This section asks which biaxial strain in the (10-10) plane gives AlN (wurtzite) a band gap of 5.451 eV, within 0.007 eV. Each run is an HSE06+D3(BJ) calculation in VASP 6.6.1. We used crystal structures relaxed earlier with PBEsol. The choice is restricted to the settings -0.5, 0, +0.5 and +1 %, since runs are possible at these values only.

We start at 0 %, which gives 5.541 eV. The value is above the target. One run alone cannot tell us the direction, so we try -0.5 % next and obtain 5.583 eV.

From a linear estimate based on the last two runs, the target lies at about +1.07 %. Running at +1 %, the nearest available setting, yields 5.449 eV. With the result inside the tolerance around the target of 5.451 eV, the search is complete.